**A screen of crystals of space group C2 for a desired band gap**

The question addressed here is which of 13 crystals of space group C2 has a band gap of 3.69 eV, within 0.20 eV. The band gap is calculated with PBE in CP2K for one candidate at a time. The crystal structures used in these calculations had previously been relaxed with PBEsol.

Each candidate's mean atomic mass is available beforehand and is given in the following table.

| candidate | mean atomic mass (u) |
|---|---|
| Y4TaNb2SbO16 | 45.84 |
| HfSi3Pb2N8 | 56.37 |
| ZrSi2O6 | 27.04 |
| Si3SnO8 | 27.58 |
| MgZn3Hg2O6 | 59.80 |
| LuYSi2O7 | 39.28 |
| HfSi2O6 | 36.74 |
| AgAuSn6Bi2 | 143.51 |
| Al3AsP2O12 | 22.77 |
| ZnCd2S3 | 64.40 |
| Ti2GaSeS2 | 51.42 |
| YInSi2O7 | 33.81 |
| TiSi2O6 | 22.23 |

Previous results for crystals of space group C2 suggest an opposing trend: where the mean atomic mass is higher, the band gap is mostly smaller, and the search draws on this.

The first candidate is TiSi2O6, and its band gap is calculated to be 4.29 eV. The result is too high, so a candidate with a higher mean atomic mass is needed, and YInSi2O7, at 33.81 u, gives 3.72 eV. The search therefore ends with this crystal, which matches the target of 3.69 eV after two runs.